The goal is to find the share of Si replaced by Ge at which the density of states near the Fermi level for VCo2Si2 (I4/mmm) comes to 0.85 states/eV per atom, within 0.01 states/eV per atom. I ran r2SCAN calculations in the unnamed code at several settings. For reference, the setup only allows runs at 0, 25, 50, 75 and 100 %.

First run: 50 %, giving 0.83 states/eV per atom. The value is below the target, but a single run doesn't show the direction. A second run at 25 % gives 0.80 states/eV per atom. A straight-line fit to the last two runs points to about 67 %. The nearest setting is 75 %, with a result of 0.85 states/eV per atom. That sits within the tolerance of the target, so no further runs are needed. Total: three runs.

All of the runs mentioned so far are collected here, oldest first:

| share replaced (%) | DOS within 0.4 eV of the Fermi level (states/eV per atom) |
|---|---|
| 50 | 0.83 |
| 25 | 0.80 |
| 75 | 0.85 |